The task is to pick from 12 crystals that contain barium the one whose effective hole mass is 0.508 mₑ, to within 0.060 mₑ. Each candidate in turn is calculated with PBE, using VASP 6.6.1.

Earlier calculations give the band gap of each candidate:

| candidate | band gap (eV) |
|---|---|
| Ba3CaNb2O9 (P6_3/mmc) | 3.222 |
| BaLa3As3S (P-6m2) | 0.814 |
| BaAlGaTe4 (I222) | 0.910 |
| BaCaTi2O6 (Amm2) | 2.257 |
| Cs2BaPbCl6 (P4/mmm) | 2.855 |
| BaNbAsO6 (P312) | 2.034 |
| BaCa7Zn4S12 (Pm) | 2.313 |
| BaSn2PbO6 (P4_2/mcm) | 1.190 |
| BaCaHf2O6 (P4mm) | 3.440 |
| Ba2ZnCdSe2O2 (Pm) | 0.503 |
| BaCdSbF (P4/nmm) | 0.307 |
| Ba4SnPbO8 (P2/m) | 1.351 |

Among crystals that contain barium, those with a larger band gap mostly have a larger effective hole mass, according to earlier results. The search follows this.

1. BaNbAsO6 is tried first. Its effective hole mass is 1.589 mₑ.
2. This lies above the target. We move to a smaller band gap and pick Ba2ZnCdSe2O2 (0.503 eV). It gives 0.529 mₑ.

That matches the target of 0.508 mₑ. The search ends here.